**Selecting from crystals that contain oxygen by minimum direct gap**

We search 11 crystals that contain oxygen for one with a minimum direct gap of 6.2 eV (to within 0.2 eV), calculating candidates one by one with revPBE+D3(BJ) in CP2K. Earlier calculations give the mean nearest-neighbour distance of each candidate, listed below.

| candidate | mean nearest-neighbour distance (Å) |
|---|---|
| KCdCO3F (P-6m2) | 1.78 |
| SnO2 (Imma) | 1.98 |
| LuAl2GaO6 (R3) | 1.92 |
| SiO2 (Ima2) | 1.61 |
| Al2GaInO6 (R3) | 1.91 |
| CO2 (Ima2) | 1.40 |
| Si2SnO6 (C2) | 1.66 |
| AlInO3 (R32) | 1.98 |
| CO2 (I-42d) | 1.41 |
| GeO2 (Ima2) | 1.75 |
| In2Ge2O7 (Fd-3m) | 1.97 |

Since earlier results for crystals that contain oxygen mostly pair a larger mean nearest-neighbour distance with a smaller minimum direct gap, we choose candidates accordingly.

The first candidate is LuAl2GaO6, with a minimum direct gap of 4.0 eV. The value is too low, and GeO2, having a smaller mean nearest-neighbour distance of 1.75 Å, is therefore examined. It gives 3.8 eV. The result for GeO2 breaks the rule of thumb, a reminder that the mean nearest-neighbour distance is not the only factor. The search continues. Since the value falls short, we try SiO2, whose mean nearest-neighbour distance is smaller at 1.61 Å. It gives 6.1 eV. This crystal fits the search, and no further candidates need to be checked.